# Si (diamond): setting the mean nearest-neighbour distance by strain along [001] under uniaxial stress

We want to know at what strain along [001] under uniaxial stress the mean nearest-neighbour distance of Si (diamond) comes to 2.353 Å, give or take 0.001 Å. To find out, we run PBEsol in VASP 6.6.1. You can pick from -3, -1.5, 0, +1.5 and +3 %, and no other settings are possible for the runs.

At +3 %, our first calculation gives 2.365 Å.

The result so far is too high. Since stretching a crystal usually moves its atoms apart, the next run uses 0 %, which gives 2.354 Å.

This value is close enough to the target, and we stop after two runs.